The aim here is to find the biaxial strain in the (100) plane at which ZrHfAs4 (Pmn2_1) has a volume per atom of 18.811 Å³, within 0.070 Å³. The volume per atom was calculated with LDA in VASP. Only the settings -3, -1.5, 0, +1.5 and +3 % are accessible in these calculations.

At 0 %, the first calculation yields 18.139 Å³. Our value is too low. We know that stretching a crystal usually gives it more volume, so the next setting to try is +3 %, and it yields 18.844 Å³. With this, the target of 18.811 Å³ is met within the tolerance, and the search is finished after two runs.